# Exercise: screening films that contain nickel for a chosen maximum atomic spin moment

I look among 14 films that contain nickel for one with a maximum atomic spin moment of 1.848 μB, within 0.090 μB. Each candidate is calculated separately with PBEsol in VASP. For each candidate, the density of states near the Fermi level is known from earlier work, and I collect the values in the following table.

| candidate | crystal structure | film | DOS within 0.2 eV of the Fermi level (states/eV per atom) |
|---|---|---|---|
| CoNi(110) | P4/mmm | 3.5 Å | 1.6 |
| Fe2Co3Ni(110) | Pmm2 | 8.1 Å | 1.1 |
| Ni4Pd(001) | C2/m | 10.6 Å | 1.7 |
| FeNiB(110) | Fmmm | 5.3 Å | 0.8 |
| Fe2Ni3(100) | C2/m | 10.7 Å | 1.0 |
| FeNi4Pd2(100) | C2/m | 12.7 Å | 1.3 |
| Cr3NiSb4(10-10) | P-3m1 | 3.4 Å | 0.7 |
| Mn2ZnNi(110) | P4/mmm | 4.1 Å | 0.7 |
| FeNi2Pt2(10-11) | R-3m | 6.9 Å | 1.5 |
| Fe3CoNiPt(110) | P4mm | 5.6 Å | 0.9 |
| CoNiPd2(110) | Pmm2 | 8.5 Å | 1.2 |
| Fe2Ni(001) | Cmcm | 3.4 Å | 1.1 |
| Ni3CuPd2(100) | – | 13 Å, Cu at the surface | 1.4 |
| Co3NiPd(001) | – | 8 Å, Ni at the surface | 1.4 |

To pick candidates, I rely on what earlier results show for films that contain nickel: those with a higher density of states near the Fermi level mostly have a smaller maximum atomic spin moment. I begin the search with Fe2Ni(001) and obtain 2.851 μB. Since the value is too high, I move to FeNi2Pt2(10-11), whose density of states near the Fermi level is higher at 1.5 states/eV per atom. The result is 2.797 μB. Too high. The next candidate should have a higher density of states near the Fermi level, so I pick Ni4Pd(001) (1.7 states/eV per atom), which gives 0.771 μB. From a linear estimate through the last two results, I expect the target near a density of states near the Fermi level of 1.6 states/eV per atom. The closest remaining candidate is CoNi(110), at 1.6 states/eV per atom. It yields 1.810 μB. This is the crystal I was looking for, so the search ends after four runs.